### Finding the pressure that gives BaLa2TiO6 (R32) the wanted minimum direct gap

The question here is at which pressure the minimum direct gap of BaLa2TiO6 (R32) reaches 2.254 eV, within 0.006 eV. Calculations with PW91 in SIESTA are used to answer it. The available settings are limited to 0, 2, 4 and 8 GPa, and no runs are possible between or beyond them.

At 0 GPa, the first calculation gives 2.328 eV. The starting setting sat at the edge of what is available, and the value it produced is too high. That leaves only settings on one side. Running 4 GPa next gives 2.250 eV. That is within the accepted range of the target, so the search finishes here.